We look among 11 crystals of four elements for one with a bulk modulus of 41.6 GPa, within 9.0 GPa. Each candidate is calculated separately with PET-OMAD-S in UPET. The table below lists the formation energy for each candidate, taken from earlier calculations.

| candidate | formation energy (eV/atom) |
|---|---|
| ZrNb3CN3 (Amm2) | -1.25 |
| YGaIn2N4 (I4/mmm) | -0.39 |
| HfSiGeN4 (Pm) | -0.94 |
| Al5Ga2Sb2As5 (R3m) | -0.32 |
| Al3GaTe2S4 (Cm) | -0.78 |
| CuAuSnBi (P3m1) | -0.06 |
| TaNbCN (P31m) | -0.85 |
| Ga3In2AuBi6 (P3m1) | 0.12 |
| HfTaVN3 (P3m1) | -1.38 |
| YGa4InN6 (Cm) | -0.60 |
| Zr2HfCN2 (P3m1) | -1.68 |

Earlier results for crystals of four elements show that those with a higher formation energy mostly have a lower bulk modulus. We use this to decide which candidate to try next.

We start with YGa4InN6 and obtain 151.8 GPa.

That is too high, so the next candidate has a higher formation energy: Ga3In2AuBi6, with 0.12 eV/atom. It gives 39.1 GPa.

So this is the crystal we were looking for.